We look for the biaxial strain in the (0001) plane that brings the volume per atom of AlN (wurtzite) to 10.54 Å³, with a tolerance of 0.01 Å³. The calculations use MEAM as implemented in LAMMPS. The choice is restricted to the settings 0, +1, +2 and +3 %, since runs are possible at these values only.

The first run, at 0 %, gives 10.44 Å³.

It is well established that stretching a crystal usually gives it more volume. With the current value too low, the sensible next choice is +1 %, and it yields 10.54 Å³. Since this lies within the tolerance, no further runs are needed.